Among 12 crystals of space group P3m1, we seek one with a bulk modulus of 155.50 GPa within 7.00 GPa. The bulk modulus is calculated for one candidate at a time with MACE-MPA-0 in MACE. The following table gives the mean nearest-neighbour distance of the candidates, taken from previous calculations.

| candidate | mean nearest-neighbour distance (Å) |
|---|---|
| CoNiRu | 2.521 |
| TiCrAlC | 2.189 |
| GaIn3Sb2As2 | 2.684 |
| LuYO3 | 2.251 |
| Cd4Te2SeS | 2.722 |
| Al2Ga4SbAs5 | 2.496 |
| MgZnCd2S4 | 2.452 |
| TaCrWP3 | 2.384 |
| ZrHfTaO6 | 2.172 |
| Zn3HgSeS3 | 2.405 |
| AlIn2Sb3 | 2.768 |
| MgZrN2 | 2.110 |

As earlier results for crystals of space group P3m1 show, candidates whose mean nearest-neighbour distance is larger usually have a bulk modulus that is lower. The search is steered by this trend. For the first candidate, Zn3HgSeS3, the calculation yields 59.70 GPa. This result is too low, so a crystal with a smaller mean nearest-neighbour distance is chosen next: ZrHfTaO6, with a mean nearest-neighbour distance of 2.172 Å. It gives 265.87 GPa. From a straight line through the last two results, a mean nearest-neighbour distance of about 2.297 Å is expected to meet the target. The remaining candidate nearest to this is LuYO3, at 2.251 Å, giving 155.21 GPa. With this result, the desired crystal has been found after three runs in total.